At what biaxial strain in its plane does the mean nearest-neighbour distance of CdIBr (single layer) come to 2.902 Å, within 0.001 Å? To answer this, we ran calculations with r2SCAN in VASP at a sequence of settings. The set of settings we were able to run comprises -0.8, 0, +0.8 and +1.6 % and nothing else.

Our starting point was 0 %, where the calculation gave 2.887 Å. Since stretching a crystal usually moves its atoms apart, and the value found so far was too low, the search shifted to +1.6 %, where the result was 2.902 Å. Since this is within the tolerance, the search was complete.